To find the biaxial strain in its plane that brings the band gap of GeSb2Te3Se (single layer) to 0.348 eV (tolerance 0.020 eV), we ran a series of PBEsol calculations in GPAW 26.7.0. Only the settings -2.4, -1.2, 0 and +2.4 % are accessible in the present set of runs.

At 0 %, the initial calculation yields 0.207 eV.

Being too low, the result alone does not indicate the way to go, so we tried +2.4 % next and obtained 0.000 eV.

The linear estimate from the last two runs is about -1.6 %. Choosing the nearest setting, -1.2 %, gives 0.308 eV.

That step was correct in direction but too short. At -2.4 %, further on, the result is 0.400 eV.

Neither -2.4 % nor -1.2 %, which are neighbouring settings, gives a result within the tolerance, although the target of 0.348 eV lies between their values. The closest result is that of -1.2 %, namely 0.308 eV. A linear estimate between the two points gives about -1.7 %.